For TaNb3Bi4 (Pmm2), I want the pressure that puts the volume per atom at 22.25 Å³, within 0.05 Å³. The runs use MS2 in VASP. I could only run the calculations at 0, 1.5, 3 and 6 GPa.

I start at 0 GPa, which gives 22.42 Å³.

So far the result is too high, and pressure lowers the volume per atom. I therefore tried 1.5 GPa next and got 22.15 Å³.

No setting meets the tolerance. The target of 22.25 Å³ lies between the results for 0 GPa and 1.5 GPa, which are neighbours, but neither is close enough. The closest is 1.5 GPa with 22.15 Å³, and a straight line between the two results reaches the target at about 0.9 GPa.